Locating a wanted band gap among crystals of space group Cm

One candidate at a time, calculations with PBE0 in VASP determine the band gap until one of 11 crystals of space group Cm gives 3.76 eV within 0.10 eV. The calculations use crystal structures relaxed beforehand with another method, PBE. Below, the table shows the mean atomic mass of each candidate, available beforehand.

| candidate | mean atomic mass (u) |
|---|---|
| AlIn4BiP4 | 81.9 |
| Mg6Se5S | 47.7 |
| MgCdSn2O6 | 47.0 |
| Al3InSb2P2 | 62.7 |
| AlIn4AsP4 | 68.5 |
| Ti2Si2SN4O | 25.6 |
| Al2GaInAsP3 | 50.8 |
| AlIn4SbP4 | 73.2 |
| Zn3Hg2Te2Se2S | 104.3 |
| Cd6Se5S | 91.8 |
| Al3SbAs2 | 58.8 |

For crystals of space group Cm, earlier results link a higher mean atomic mass to a smaller band gap in most cases. The choice of the next candidate follows this trend. MgCdSn2O6 comes first and gives 3.39 eV. Since the value lies below the target, the search picks Ti2Si2SN4O, whose mean atomic mass of 25.6 u is lower. It gives 3.79 eV. This crystal meets the target of 3.76 eV, so no further candidate follows.